To find out at which share of Sn replaced by Ge the lattice parameter a of SnO2 (rutile) equals 4.56 Å to within 0.02 Å, a series of LDA calculations was run in CP2K. Only the settings 0, 25, 50, 75 and 100 % were available for the runs.

The search begins at 75 %, where the result is 4.46 Å. Because the value is too low and the direction is not yet known, the next run was made at 100 %, and it gives 4.37 Å.

A linear estimate from the last two runs puts the target near 47 %, so I chose the nearest available setting, 50 %, where the result is 4.55 Å. Since this result lies within the tolerance, the search was complete after three runs.

To give a complete picture, the runs are set out below in the same order in which they were made.

| share replaced (%) | a (Å) |
|---|---|
| 75 | 4.46 |
| 100 | 4.37 |
| 50 | 4.55 |